### A wanted volume per atom among crystals of space group P-3m1 that contain bismuth

The search covers 10 crystals of space group P-3m1 that contain bismuth and looks for a volume per atom of 26.8 Å³ ± 0.6 Å³. Each candidate gets its own PBEsol calculation in VASP. For every candidate, the mean atomic mass is known in advance:

| candidate | mean atomic mass (u) |
|---|---|
| Ga2InBi3 | 146.9 |
| Bi2Se | 165.6 |
| Bi2SbSe3 | 129.4 |
| NaLi2LaBi2 | 99.0 |
| LaIn2BiO6 | 67.4 |
| LuGa2BiO6 | 61.9 |
| Li2GaBiO4 | 44.6 |
| LaGa2BiO6 | 58.3 |
| AlGa2Bi3 | 132.2 |
| AlBiO3 | 56.8 |

Earlier results on crystals of space group P-3m1 that contain bismuth guide the selection. Where the mean atomic mass is higher, the volume per atom is mostly larger as well.

1. For AlGa2Bi3, the first candidate, the calculation gives 24.9 Å³.
2. That is too low, so the next candidate has a higher mean atomic mass: Ga2InBi3, at 146.9 u. It gives 26.4 Å³.

The result matches the target of 26.8 Å³ within the tolerance. This is the crystal the search looks for.